Selecting among crystals that contain selenium by their densities of states near the Fermi level

Among 8 crystals that contain selenium, I look for a density of states near the Fermi level of 0.63 states/eV per atom within 0.01 states/eV per atom. Each candidate is calculated in turn with PBEsol in VASP 6.6.1. From earlier calculations, I have the following values of mean nearest-neighbour distance for the candidates.

| candidate | structure | mean nearest-neighbour distance (Å) |
|---|---|---|
| ZrMoSe5 | I4mm | 2.398 |
| Pt2TeSe | P4/mmm | 2.675 |
| NiCuSe2S2 | P2/m | 2.284 |
| Na6SeC | R-3m | 2.649 |
| SrCoSeO | Cmcm | 2.206 |
| V2SeS | P-6m2 | 2.387 |
| CuGeTeSe | P4/mmm | 2.697 |
| Cu4HgSe2S3 | Cm | 2.271 |

For crystals that contain selenium, earlier results indicate that the density of states near the Fermi level is mostly lower where the mean nearest-neighbour distance is larger. This guides my choice. The first candidate is Cu4HgSe2S3, for which I obtain 0.76 states/eV per atom. The value lies above the target, so I select ZrMoSe5, with a larger mean nearest-neighbour distance of 2.398 Å. I find 0.63 states/eV per atom. This crystal is the one sought, as its value is close enough to 0.63 states/eV per atom to meet the tolerance.